**Finding the biaxial strain in the (100) plane that gives HfTiNb2C4 (C2/m) a target mean nearest-neighbour distance**

Runs with PBEsol in Quantum ESPRESSO are used to find the biaxial strain in the (100) plane at which the mean nearest-neighbour distance of HfTiNb2C4 (C2/m) equals 2.1952 Å within 0.0006 Å. Calculations are available only at the following settings: -1.5, -1, -0.5 and 0 %.

We start at −0.5 % and obtain 2.1989 Å. So far the result is too high. It is known that stretching a crystal usually moves its atoms apart. The search therefore continues with −1.5 % and obtains 2.1915 Å. From the last two runs, a linear estimate gives about −1.00 %. The closest available setting, −1 %, yields 2.1952 Å. This lies within the tolerance of the target, so the search ends after three runs.